The task is to find the biaxial strain in the (110) plane at which the density of LiVMnF6 (P4_2nm) reaches 3.692 g/cm³, within 0.006 g/cm³. PBEsol calculations in Quantum ESPRESSO provide the answer. The available runs cover -2.25, -1.5, -0.75 and 0 % and no settings in between.

The first run, at 0 %, gives 3.655 g/cm³. The current result is too low, and stretching a crystal usually lowers its density. The search therefore tries -0.75 % next and obtains 3.694 g/cm³. That meets the target of 3.692 g/cm³ within the tolerance, and the search stops. Exactly 3.692 g/cm³ falls at approximately -0.712 % when we interpolate between runs.